**Choosing the strain along [110] under uniaxial stress for a target mean nearest-neighbour distance in RuO2 (rutile)**

We want to know at what strain along [110] under uniaxial stress the mean nearest-neighbour distance of RuO2 (rutile) comes to 1.9620 Å, give or take 0.0005 Å. To find out, we run PBE in VASP 6.6.1. You can pick from -0.5, 0, +0.5 and +1 %, and no other settings are possible for the runs.

At 0 %, our first calculation gives 1.9546 Å. A value that is too low has to be corrected, and because stretching a crystal usually moves its atoms apart, the correction means going to +1 %. That run gives 1.9618 Å. This value is close enough to the target, and we stop after two runs.